This search goes through 11 crystals of three elements, calculating one minimum direct gap at a time with PBEsol in VASP, until one comes within 0.08 eV of 1.99 eV. From earlier calculations, the candidates have the following values of mean nearest-neighbour distance.

| candidate | structure | mean nearest-neighbour distance (Å) |
|---|---|---|
| Li2PdH4 | I4/mmm | 1.796 |
| MgZn3S4 | R3m | 2.332 |
| GaIn2P3 | Cm | 2.436 |
| Zn2Al2O5 | P6_3/mmc | 1.915 |
| Ga2Se2S | Imm2 | 2.303 |
| CdZnS2 | Pm | 2.380 |
| Ba3Ti2O7 | Fmm2 | 2.132 |
| GaAlSb2 | I-42d | 2.655 |
| ZrAl2Ru | F-43m | 2.731 |
| NbTlO4 | Cmmm | 2.015 |
| NaSrP | P4/nmm | 2.795 |

For crystals of three elements, a larger mean nearest-neighbour distance has mostly gone together with a smaller minimum direct gap in earlier results, and this helps us decide which candidate to try. First, we calculate CdZnS2. The result is 1.27 eV. Too low. The next choice is NbTlO4, with a smaller mean nearest-neighbour distance of 2.015 Å, and it yields 1.36 eV. The value falls short of the target, so we go to a smaller mean nearest-neighbour distance. For Li2PdH4 (mean nearest-neighbour distance 1.796 Å), the result is 1.99 eV. This crystal is the one we were looking for, so the search ends after three runs.